## A wanted formation energy sought among crystals that contain lead

Calculations with LDA in SIESTA are made for one candidate at a time, to find which of 9 crystals that contain lead has a formation energy of -2.1514 eV/atom within 0.0900 eV/atom.

The table below gives the mean atomic mass, which is known beforehand for each candidate.

| candidate | mean atomic mass (u) |
|---|---|
| Cr2WMoPb4O12 (I4/mmm) | 70 |
| CdPbSe2 (R-3m) | 119 |
| InAg6Pb (P4/mmm) | 121 |
| SnPbP2 (P3m1) | 97 |
| Ga2Pb (CdI2 type) | 116 |
| VPbCO (P3m1) | 72 |
| Sn2Pb2P2BrCl (P2/m) | 104 |
| ZnPbS2 (R-3m) | 84 |
| Sr2HfPbO6 (C2/m) | 66 |

Among crystals that contain lead, a higher formation energy is mostly seen where the mean atomic mass is higher, according to earlier results. This guides the selection.

The search starts with Sr2HfPbO6, giving -3.0624 eV/atom.

The value lies below the target. The next candidate, ZnPbS2, has a higher mean atomic mass (84 u) and yields -0.6029 eV/atom.

From a linear estimate through the last two results, the target corresponds to a mean atomic mass of about 73 u. The closest remaining candidate is VPbCO, with 72 u, which yields -0.5294 eV/atom.

With VPbCO, the search moves away from the target despite the rule of thumb, indicating that the mean atomic mass is not all that counts. Further candidates are considered. As the value is too high, Cr2WMoPb4O12 is calculated next, its mean atomic mass being lower at 70 u. The result is -2.1224 eV/atom.

The target value of -2.1514 eV/atom is reached with this crystal, after four runs in total.